# Setting the lattice parameter c of K2PdBr4 (P4/mmm) by adjusting the share of Br replaced by Cl

The task is to find the share of Br replaced by Cl at which K2PdBr4 (P4/mmm) has a lattice parameter c of 4.3006 Å, to within 0.0100 Å. The lattice parameter c is calculated with PBEsol in VASP 6.6.1. Runs are possible at 0, 25, 75 and 100 % and at no other setting.

At 25 %, the first calculation gives 4.2425 Å. Too low so far. To learn which way the value moves, we make a second run at 0 %, which gives 4.2987 Å. Since this value lies within the tolerance, no further run is needed.